**Search for the biaxial strain in the (001) plane that sets the in-plane stress of ScInSi2O7 (C2)**

The aim is to find the biaxial strain in the (001) plane at which ScInSi2O7 (C2) has an in-plane stress of 3.2 GPa, within 0.4 GPa. The in-plane stress is calculated with PBEsol in VASP 6.6.1. The available settings are limited to -2, -1, +1 and +2 %.

We start at -1 %, which gives -2.2 GPa. The value so far is too low. Since more stretching needs more tensile stress, the next setting is +2 %, which gives 4.2 GPa. The runs at -1 % and +2 % lie on either side of the target. At +1 %, between them, the value is 2.1 GPa. The search ends without a match. Settings +1 % and +2 % are neighbours and bracket 3.2 GPa, yet both results fall outside the tolerance. The nearest result is 4.2 GPa, from +2 %, and a straight line between the two gives the target at roughly +1.5 %.